BN (P6_3/mmc): adjusting strain along [1-100] under uniaxial stress to reach a given uniaxial stress

The question is which strain along [1-100] under uniaxial stress gives BN (P6_3/mmc) a uniaxial stress of 5.46 GPa, allowing a deviation of 1.00 GPa. I answer it with tblite, at the GFN1-xTB level. I can only run calculations at the following settings: -1.5, -0.75, +0.75 and +1.5 %.

I start at -0.75 % and obtain -5.87 GPa. The value so far is too low. Since more stretching needs more tensile stress, I move to +0.75 %, which gives 5.75 GPa. The result falls inside the tolerance, and I stop the search at this point.